A target density of states near the Fermi level among crystals that contain silicon

Using r2SCAN+SOC in the unnamed code, we work through 9 crystals that contain silicon, one at a time, in search of a density of states near the Fermi level of 0.301 states/eV per atom within 0.010 states/eV per atom. Previous calculations already determine the volume per atom for every candidate, which the table summarises.

\begin{tabular}{lrr}
\hline
candidate & structure & volume per atom (Å³) \\
\hline
VSiC2 & R3m & 10.914 \\
CuSiP2 & I-42d & 17.724 \\
TiNbSi4 & F222 & 14.286 \\
TiWSi4 & F222 & 13.661 \\
SiSnP2 & I-42d & 21.686 \\
WSiC2 & R3m & 11.606 \\
NbSiC2 & R3m & 12.301 \\
TiTaSi4 & F222 & 14.185 \\
MoSiC2 & R3m & 11.605 \\
\hline
\end{tabular}

For crystals that contain silicon, earlier results link a larger volume per atom to a mostly lower density of states near the Fermi level, and the search relies on this link. We begin with TiTaSi4, which gives 0.247 states/eV per atom. This is too low, so we turn to a crystal with a smaller volume per atom: NbSiC2, with 12.301 Å³, which gives 0.444 states/eV per atom. The last two results, joined by a straight line, point to a volume per atom of about 13.669 Å³. Among the candidates left, TiWSi4 with 13.661 Å³ is nearest, and its result is 0.278 states/eV per atom. After three runs, the search ends without a match. The results so far and the rule that guides the search place the wanted crystal at a volume per atom between 12.301 Å³ and 13.661 Å³, yet none of the untried candidates falls in this range. The closest result is that of TiWSi4, at 0.278 states/eV per atom.